Among 8 crystals of 5 elements, one with a formation energy of −2.9173 eV/atom to within 0.1000 eV/atom is sought. Candidates are calculated one after another, using PBEsol in the unnamed plane-wave code.

The volume per atom of each candidate is known from earlier calculations and is listed below.

```
candidate       structure  volume per atom (Å³)
BaSrHfTiO6         P4/nmm                 13.18
Al3Ga4InSb6As2         Pm                 27.86
Ba4ScTa2SbO12      P4/mmm                 14.26
Al2B4Sb2AsP3           Cm                 16.94
BaNb2Al2Pb3O12       I4mm                 12.27
AlGa2In3Sb4P2          C2                 28.39
Si2Ge3SnPbC            Pm                 22.03
Zr4Ta3VC4N4          P3m1                 11.45
```

Earlier results show that for crystals of 5 elements the formation energy is mostly higher when the volume per atom is larger. The choice of candidates follows this trend.

1. For the first candidate, Al3Ga4InSb6As2, the formation energy comes out as −0.1483 eV/atom.
2. As the result lies above the target, Ba4ScTa2SbO12 is chosen next for its smaller volume per atom of 14.26 Å³. It yields −2.8711 eV/atom.

The value is within the tolerance of the target, so this is the crystal that was looked for, and two runs were needed.